## Fermi velocity of crystals that contain tin: search for a target value

Which of 11 crystals that contain tin has a Fermi velocity of 14.2 ×10⁵ m/s, within 0.3 ×10⁵ m/s? The Fermi velocity is calculated with SCAN in VASP, one candidate at a time. Earlier calculations provide the mean nearest-neighbour distance of all candidates. They are listed here.

| candidate | mean nearest-neighbour distance (Å) |
|---|---|
| Ag2AuSn (Heusler) | 2.901 |
| SnSb (rock salt) | 3.060 |
| MgNi2Sn (Heusler) | 2.630 |
| LiNi2Sn (Heusler) | 2.560 |
| Cu3Sn (Fm-3m) | 2.622 |
| Li2CdSn (P-6m2) | 2.645 |
| NiCuPdSn (F-43m) | 2.642 |
| RhSn (NiAs type) | 2.671 |
| NiAuSnSb (P3m1) | 2.627 |
| NiSn (CsCl type) | 2.728 |
| NiAuPdSn (P3m1) | 2.511 |

Earlier results for crystals that contain tin show that those with a larger mean nearest-neighbour distance mostly have a higher Fermi velocity. This trend guided the choice of candidates. The first candidate is NiCuPdSn, with a Fermi velocity of 7.3 ×10⁵ m/s. Since the value is below the target, SnSb is chosen for its larger mean nearest-neighbour distance of 3.060 Å. Its result is 14.2 ×10⁵ m/s. This crystal satisfies the target, and no further candidates are needed.